Finding the biaxial strain in its plane that gives NbSeS (single layer) a target mean nearest-neighbour distance

This workflow searches for the biaxial strain in its plane that brings the mean nearest-neighbour distance of NbSeS (single layer) to 2.481 Å (tolerance 0.001 Å). Each run is a GFN1-xTB calculation in tblite. No intermediate settings are available, as runs are limited to 0, +0.5, +1 and +1.5 %.

Starting at 0 % gives a value of 2.473 Å. Because stretching a crystal usually moves its atoms apart and the current value is too low, the workflow selects +0.5 % as the next setting. It returns 2.477 Å. A straight line through the last two runs reaches the target at about +1.00 %. The nearest available setting is +1 %, which gives 2.481 Å. This lies within the tolerance, so the search ends.